Searching crystals that contain titanium for a target formation energy

Target: a formation energy of −0.73 eV/atom, within 0.04 eV/atom, among 12 crystals that contain titanium. Candidates are computed one by one using PET-OMAD-S in UPET. From earlier calculations, the candidates have the following mean nearest-neighbour distances:

```
candidate          mean nearest-neighbour distance (Å)
TiTaCN (R3m)                                      2.15
Ti4Ta2NbMoC8 (Pm)                                 2.17
Hf3Ti3Mo2N4 (C2)                                  2.07
Ti2WSi3Ge3 (C2)                                   2.57
TiTa2NbRu4 (Cmmm)                                 2.67
TiAl3WSn (Fdd2)                                   2.67
TiTaSi (P4/nmm)                                   2.59
Ti3C2 (R3m)                                       2.08
TiTaGe2 (Pmmm)                                    2.76
TiNb2N3 (Cmcm)                                    2.15
ScTi3Ru4 (Im-3m)                                  2.66
Ti2TaB6 (R-3m)                                    1.96
```

For crystals that contain titanium, earlier results mostly pair a larger mean nearest-neighbour distance with a higher formation energy, and this guides the search.

We start with TiTaSi, which gives −0.56 eV/atom.

Too high. Next is Ti2WSi3Ge3, with the smaller mean nearest-neighbour distance of 2.57 Å, giving −0.45 eV/atom.

Ti2WSi3Ge3 took the value further from the target despite its mean nearest-neighbour distance, so the rule of thumb has limits here. We continue. Since the value is too high, we pick TiTaCN with its smaller mean nearest-neighbour distance (2.15 Å) and obtain −1.27 eV/atom.

Too low. Next is Ti4Ta2NbMoC8, with the larger mean nearest-neighbour distance of 2.17 Å, giving −0.74 eV/atom.

The result is within tolerance, so this is the crystal sought, and the search ends after four runs.